In this exercise, the density of states near the Fermi level of 11 crystals of space group Cmm2 is calculated one at a time with PBEsol in GPAW until one comes within 0.02 states/eV per atom of 0.96 states/eV per atom. Structures were not relaxed with the method used here but earlier, with r2SCAN.

The mean atomic mass of each candidate is already known and is listed below:

```
candidate   mean atomic mass (u)
Zr3Ge2PbC2                 81.27
Hf3Ge2PbC2                113.99
Si5GePb2                   78.43
Cu3AsSe2S2                 60.95
TiTaNbMo3                 101.60
Mo3Ge2PbC2                 83.04
Ta3Ge2PbC2                114.92
Zr3TaGe2C2                 77.99
Si3Ge2PbC2                 57.59
Si5GeC2                    29.63
Si5Sn2Pb                   73.13
```

Earlier results for crystals of space group Cmm2 show that those with a higher mean atomic mass mostly have a higher density of states near the Fermi level, and this guides the choice. The search begins with Si5GeC2, whose density of states near the Fermi level is 0.08 states/eV per atom. Too low. A higher mean atomic mass is needed, so TiTaNbMo3 (101.60 u) is next, giving 0.97 states/eV per atom. This crystal matches the target of 0.96 states/eV per atom within the tolerance, so it is the one we were looking for.